**Setting the pressure to match a wanted density for Ga3In2As3P2 (Imm2)**

At what pressure does Ga3In2As3P2 (Imm2) reach a density of 4.932 g/cm³, to within 0.010 g/cm³? To find out, we run PET-OMat-S calculations in UPET at several settings. You can choose from 0, 1, 2 and 4 GPa. Other settings cannot be run.

Running at 0 GPa first, we obtain 4.855 g/cm³.

We know that pressure raises the density. With the current value too low, the workflow steps to 2 GPa and obtains 5.010 g/cm³.

A linear estimate from the last two runs suggests 1.0 GPa. The nearest setting on offer is 1 GPa, and it gives 4.935 g/cm³.

The result falls within the tolerance, which completes the search.